We seek the pressure that brings the volume per atom of Y4SiO8 (C2/m) to 13.160 Å³. The tolerance is 0.030 Å³. Calculations use r2SCAN in VASP 6.6.1. Calculations are available only at 0, 1.5, 3 and 6 GPa.

A first run at 0 GPa yields 13.664 Å³. The current result is too high. It is known that pressure lowers the volume per atom. The search therefore moves to 1.5 GPa, which gives 13.526 Å³. A linear estimate from the last two runs gives about 5.5 GPa. We run at 6 GPa, the closest setting, and obtain 13.150 Å³. The target is reached within the tolerance. In total, three runs were made.